Among 9 crystals that contain indium, one with a band gap within 0.07 eV of 0.41 eV is sought. Calculations are performed with LDA in FLEUR MaX-R8.1 for a single candidate at a time. The crystal structures used in these calculations had previously been relaxed with PBEsol. The following table gives the known mean atomic mass for every candidate.

```
candidate     structure  mean atomic mass (u)
In2AsF           P4/nmm                    81
InAg               Imma                   111
AlInO3             R-3c                    38
ScAl2In3N6           Cm                    44
Al2InN3           I-4m2                    35
InAgSe2            P3m1                    95
InP            wurtzite                    73
In3AgSn              Cm                   114
In2AgAu11Sn2     I4/mmm                   171
```

The choice of candidates is guided by earlier results for crystals that contain indium, in which a higher mean atomic mass mostly accompanies a smaller band gap.

The first candidate is In3AgSn, with a calculated band gap of 0.00 eV. This is too low, so a crystal with a lower mean atomic mass is taken next. The choice is InAgSe2, with a mean atomic mass of 95 u, and it gives 0.00 eV. As the result falls short of the target, the next candidate should have a lower mean atomic mass. InP (wurtzite), at 73 u, is chosen and yields 0.49 eV. The last two results, joined by a straight line, point to a mean atomic mass of about 77 u. Calculation for the nearest remaining candidate, In2AsF with 81 u, returns 0.00 eV. No untried candidate has a mean atomic mass between 73 u and 81 u, which is the range indicated by the results so far and by the rule guiding the search. The search is therefore closed after four runs. The closest result was 0.49 eV, for InP (wurtzite).